Target: an ionisation energy of 4.4 eV, with a tolerance of 0.1 eV, from a pool of 13 films with (001) faces. We calculate candidates one by one with PBEsol in the unnamed plane-wave code. Earlier calculations give the mean nearest-neighbour distance of each candidate. The table below lists them.

```
candidate        crystal structure    film  mean nearest-neighbour distance (Å)
SiO2(001)                 P4_12_12   5.3 Å                                1.570
TaInSe2S2(001)              P2_1/c   6.3 Å                                2.405
LaBiO4(001)                   C2/c  10.3 Å                                2.135
Al2Ga2GeO8(001)               C2/m  15.2 Å                                1.825
GeTe(001)                   P4/nmm   8.8 Å                                2.768
BeInN(001)                    Cmce   5.0 Å                                1.768
ZnMoO4(001)                   P2/c   7.3 Å                                1.819
Zn2CuAs2O8(001)                P-1   6.3 Å                                1.752
WPbS4(001)                  I4_1/a  11.6 Å                                2.312
NbNiO4(001)                   P2/c   5.0 Å                                1.845
CdO(001)                  P4_2/mnm   5.4 Å                                2.134
KNa2SbS4(001)                I-42m   7.8 Å                                2.578
Sr3SiO(001)                   Pnma   3.5 Å                                2.555
```

Among films with (001) faces, a larger mean nearest-neighbour distance has mostly gone with a lower ionisation energy in earlier results. That guides which candidate we try. We start with LaBiO4(001): 5.8 eV. Above the target, so a larger mean nearest-neighbour distance is next: KNa2SbS4(001) with 2.578 Å. Result: 6.2 eV. KNa2SbS4(001) went the wrong way despite its mean nearest-neighbour distance. So mean nearest-neighbour distance alone does not decide it, and the search goes on. Since that is too high, we choose GeTe(001), with a larger mean nearest-neighbour distance of 2.768 Å, and obtain 4.5 eV. That is close enough to 4.4 eV. This crystal is the answer, and the search took three runs.